At which pressure does the volume per atom of Pb2SeS (R-3m) reach 27.22 Å³, within 0.09 Å³? We answer this with rev-vdW-DF2 calculations in VASP. Only 0, 0.5, 1 and 2 GPa are available as settings for the runs.

We start at 0 GPa and get 27.88 Å³.

So far the result is too high. We know that pressure lowers the volume per atom, so the next run uses 0.5 GPa and gives 27.62 Å³.

A straight line through the last two points meets the target at roughly 1.27 GPa. At 1 GPa, the nearest setting, we get 27.38 Å³.

Since the last step helps but is too small, we go on to 2 GPa and obtain 26.93 Å³.

The search ends without a match. The neighbouring settings 1 GPa and 2 GPa bracket 27.22 Å³, yet both results miss the tolerance. 1 GPa comes closest at 27.38 Å³, and linear interpolation between the two puts the target at about 1.36 GPa.